**Volume per atom of Al5As3P2 (R3m) as a function of biaxial strain in the (0001) plane**

This section determines the biaxial strain in the (0001) plane at which the volume per atom of Al5As3P2 (R3m) reaches 22.58 Å³, within 0.03 Å³, using PBE calculations in VASP. Calculations are available only at the settings -1, -0.5, 0, +0.5 and +1 %.

The search begins at 0 %, where the result is 22.43 Å³. Physical reasoning fixes the next step. The present value is too low, and stretching a crystal usually gives it more volume, so the search continues with +0.5 %, giving 22.59 Å³. This satisfies the tolerance, which concludes the search. An interpolation between the runs gives about +0.469 % for a value of precisely 22.58 Å³.